# Which of the crystals of three elements has the wanted band gap

Which of 9 crystals of three elements has a band gap of 0.5 eV, within 0.1 eV? The band gap is calculated with LDA in CP2K, one candidate at a time. The geometries used here were relaxed in advance with PBE.

We already know the mean atomic mass of all candidates. Here it is:

\begin{tabular}{lr}
\hline
candidate & mean atomic mass (u) \\
\hline
TiMoN (I-4m2) & 52.61 \\
Ga3InN4 (Cm) & 47.50 \\
MgCoO2 (P3m1) & 28.81 \\
La2PN (P4/mmm) & 80.70 \\
Si2GeN4 (R3m) & 26.40 \\
TiSiO4 (Cmmm) & 23.32 \\
AlGa7N8 (Cm) & 39.19 \\
Sc2GaN3 (P-3m1) & 33.61 \\
Cu3Ag3N2 (P-4m2) & 67.78 \\
\hline
\end{tabular}

Among crystals of three elements, a higher mean atomic mass usually goes with a smaller band gap. The search uses this as a guide.

First up is Sc2GaN3, with a result of 0.7 eV.

The result is too high. The next pick is AlGa7N8, with a higher mean atomic mass of 39.19 u. It returns 1.9 eV.

The result for AlGa7N8 moved away from the target, against the rule of thumb. So the mean atomic mass is not all that counts. The search goes on. Since the value exceeds the target, the search moves to a higher mean atomic mass and takes Cu3Ag3N2 (67.78 u). Its result is 0.5 eV.

This crystal matches 0.5 eV closely enough. The search is over.